Task: find the strain along [0001] under uniaxial stress at which NiCu2Ag (R3m) has a mean nearest-neighbour distance of 2.5798 Å (tolerance 0.0010 Å). Calculations are run with EAM in LAMMPS 22 Jul 2025. No settings other than -2, -1, 0, +1 and +2 % can be run.

The first run is made at 0 %. Result: 2.5705 Å. The value so far is too low. Since stretching a crystal usually moves its atoms apart, the next setting was taken on the side this indicates: +2 %, which gave 2.5828 Å. The target lies between the results at 0 % and +2 %, so +1 % is taken next. It gives 2.5764 Å. The search ends without a match. +1 % and +2 % are adjacent settings whose results bracket the target of 2.5798 Å, yet both fall outside the tolerance. +2 % comes closest, at 2.5828 Å. Linear interpolation between them gives about +1.5 % for the target.